## Finding a crystal with a given Debye temperature among crystals of three elements

We searched 14 crystals of three elements for one with a Debye temperature of 289.81 K, within 20.00 K. Each candidate was calculated in turn with PET-OMat-S in UPET 0.3.1. The candidates and their volume per atom, taken from earlier calculations, are given below.

| candidate | volume per atom (Å³) |
|---|---|
| Ti2PtSi2 (P4/mbm) | 14.9 |
| ZnRu3N (Pm-3m) | 12.8 |
| Si2Ge7Sn3 (Cm) | 26.2 |
| LuIn3C3 (P6_3/mmc) | 16.3 |
| ZrPtSi2 (Pmma) | 16.6 |
| MgVN2 (P6_3/mmc) | 9.2 |
| TaW2Si6 (C2/m) | 14.0 |
| Al3Sb2As (P3m1) | 27.9 |
| ZrTaC2 (R-3m) | 12.0 |
| Sc2GaN3 (I4/mmm) | 11.1 |
| HfNiSn (half-Heusler) | 18.9 |
| TaV2C3 (P-62c) | 10.0 |
| Al3Cu3Ru4 (C2/m) | 13.2 |
| Al2SbAs (Pmn2_1) | 26.7 |

For crystals of three elements, earlier results show that the Debye temperature is mostly lower where the volume per atom is larger. The search made use of this.

Sc2GaN3 was calculated first. It gives 750.25 K.

The result exceeds the target. Al3Sb2As, with its larger volume per atom of 27.9 Å³, gives 301.70 K.

The result lies within the tolerance. This crystal is the one sought for a target of 289.81 K, found after two runs.